Which of 13 crystals that contain indium has a volume per atom of 28.797 Å³, to within 0.800 Å³? The volume per atom is calculated for one candidate after another with optB88-vdW in SIESTA 5.4.2.

The table gives the known mean atomic mass of every candidate.

```
candidate	mean atomic mass (u)
La3GaIn4 (I4/mcm)	118
GaInTeSe (R3m)	98
In2Rh (I4/mcm)	111
Y6ScInN8 (P2/m)	50
InCuSe2 (P-4m2)	84
In2Cu2Ag3Au (Pmm2)	110
InBr (CsCl type)	97
InSb (zinc blende)	118
AlGaIn4As6 (P3m1)	84
InB3N4 (Imm2)	25
In2Co (I4/mcm)	96
ScInN2 (R-3m)	47
ZnIn2Ag2S5 (P3m1)	67
```

The choice of candidates draws on earlier results for crystals that contain indium, in which those with a higher mean atomic mass mostly show a larger volume per atom.

1. For the first candidate, AlGaIn4As6, the volume per atom comes out at 27.942 Å³.
2. Since the result is too low, In2Co is chosen next for its higher mean atomic mass of 96 u, and it gives 19.295 Å³.
3. Against the rule of thumb, In2Co lands further from the target, which shows that mean atomic mass alone does not decide. The search continues. Since the result is too low, La3GaIn4 is chosen next for its higher mean atomic mass of 118 u, and it gives 29.027 Å³.

That matches 28.797 Å³ closely enough, so the search stops after three runs.